### Crystals of space group Pc: selection by mean nearest-neighbour distance

Sought: a crystal, out of 9 crystals of space group Pc, whose mean nearest-neighbour distance is within 0.03 Å of 2.42 Å. Method: MACE-MPA-0. Program: MACE. One candidate per run.

The following table gives the mean atomic mass, known beforehand, for every candidate.

| candidate | mean atomic mass (u) |
|---|---|
| ZrHfO4 | 56 |
| HfTiO4 | 48 |
| HfVSe4 | 91 |
| Li2MgSnS4 | 36 |
| ZrVO4 | 34 |
| Ti2SiGe3 | 57 |
| Ti3PdSi4 | 45 |
| HfVO4 | 49 |
| HfVS4 | 60 |

Trend for crystals of space group Pc from earlier results: higher mean atomic mass, mostly larger mean nearest-neighbour distance. The search follows this trend. The first candidate is Ti3PdSi4. Its mean nearest-neighbour distance comes out as 2.46 Å. This is too high, so a crystal with a lower mean atomic mass is next: Li2MgSnS4, with a mean atomic mass of 36 u. It gives 2.43 Å. This crystal satisfies the tolerance for the target value 2.42 Å, which ends the search after two runs.